Of 15 crystals that contain aluminium, we looked for one with a formation energy of −0.469 eV/atom to within 0.040 eV/atom, calculating the formation energy with PET-MAD-S 1.6+D3(BJ) in UPET 0.3.1 for one candidate at a time.

For guidance, the mean atomic mass was already available for every candidate, as listed.

| candidate | structure | mean atomic mass (u) |
|---|---|---|
| LiHfAlPd | F-43m | 80 |
| Sc2Al2GaN5 | C2/m | 28 |
| Al3Ga5Te8 | P3m1 | 91 |
| AlGaAsP | I2_12_12_1 | 51 |
| AlGa7N8 | P3m1 | 39 |
| Al2Ga2As3P | Amm2 | 56 |
| Al3SbAs2 | Imm2 | 59 |
| AlGa3TlN5 | R3m | 51 |
| Y4AlGa3N8 | Pm | 44 |
| Al2Ga2SbAs3 | Amm2 | 67 |
| ScAl3B2N6 | P1 | 19 |
| Sc4AlIn3N8 | Cm | 41 |
| AlAuF4 | Cmmm | 50 |
| Ga3AlN4 | Amm2 | 37 |
| NbAlAs2Br2 | Pm | 72 |

The choice was guided by earlier results for crystals that contain aluminium: a higher mean atomic mass mostly went with a higher formation energy. For the first candidate, AlAuF4, the formation energy came out as −2.613 eV/atom. The result was below the target, so Al3Ga5Te8 came next, at a higher mean atomic mass of 91 u. It gave −0.445 eV/atom. It met the target of −0.469 eV/atom, so no further crystals were examined.